Finding the biaxial strain in the (001) plane that gives GaCu6Sn (Pmm2) a chosen in-plane stress

What biaxial strain in the (001) plane brings the in-plane stress of GaCu6Sn (Pmm2) to −2.7 GPa? We accept anything within 0.3 GPa and find it with PET-OMAD-S calculations in UPET. Keep in mind that runs are possible only at -1.6, -0.8, +0.8 and +1.6 %, and at no other setting.

At +0.8 %, our first calculation comes out at 1.3 GPa. The result is too high. It helps to recall that more stretching needs more tensile stress. Following that, we try −0.8 %, which gives −1.3 GPa.

A straight line through the two most recent points crosses the target at about −1.66 %. Running at the nearest setting, −1.6 %, gives −2.6 GPa. That falls within the tolerance, so we are done.